This page tracks a search for the strain along [010] under uniaxial stress that brings the mean nearest-neighbour distance of Si3SnO8 (C2/m) to 1.8049 Å within 0.0020 Å, with each run done in Quantum ESPRESSO at the PBE level. Only the settings -2, -1, 0, +1 and +2 % are available for runs, so the search is limited to these.

Starting from 0 %, the result is 1.8169 Å. Our current value is too high. Physics points the way here: stretching a crystal usually moves its atoms apart. Following that, we moved to -2 % and obtained 1.7996 Å. The linear estimate from the last two runs is about -1.4 %. The closest setting we can use is -1 %, which yields 1.8081 Å. Between the neighbouring settings -2 % and -1 % the result passes the target of 1.8049 Å, yet neither of them lands within the tolerance. The closest we can get is -1 %, which gives 1.8081 Å. A linear estimate between the two places the target at about -1.4 %.